The question is which of 12 crystals that contain selenium has a mean nearest-neighbour distance of 2.66 Å, within 0.02 Å. The mean nearest-neighbour distance is calculated with PET-OMat-S in UPET, one candidate at a time.

The table lists the known mean atomic mass for each candidate.

| candidate | structure | mean atomic mass (u) |
|---|---|---|
| Ge2SeS | Pmm2 | 64.1 |
| GaInCuAgSe4 | I-4 | 84.0 |
| MgBe3Se2S2 | R3m | 34.2 |
| Cd4TeSe2S | P3m1 | 95.9 |
| Mg4Se3S | P-6m2 | 45.8 |
| Ge4TeSe2S5 | Cm | 61.4 |
| MgZn5Se2S4 | P3m1 | 53.1 |
| LiInCd2Se4 | I-42m | 82.8 |
| Zn2Hg3Te4Se | Cm | 132.2 |
| Hg4Te2SeS | C2/m | 146.1 |
| InAgSe2 | P4/mmm | 95.2 |
| Hg2Pb2Se3S | Pm | 135.6 |

To pick the next candidate, it helps that earlier results for crystals that contain selenium show the mean nearest-neighbour distance mostly rising with the mean atomic mass: a higher mean atomic mass tends to mean a larger mean nearest-neighbour distance.

The first candidate is MgBe3Se2S2, and its mean nearest-neighbour distance comes out as 2.19 Å.

That is too low, so a crystal with a higher mean atomic mass comes next: Zn2Hg3Te4Se, whose mean atomic mass is 132.2 u. It gives 2.69 Å.

To bring the value down, Cd4TeSe2S is next, as its mean atomic mass is lower (95.9 u). The result is 2.67 Å.

Close enough: this is the crystal that was wanted.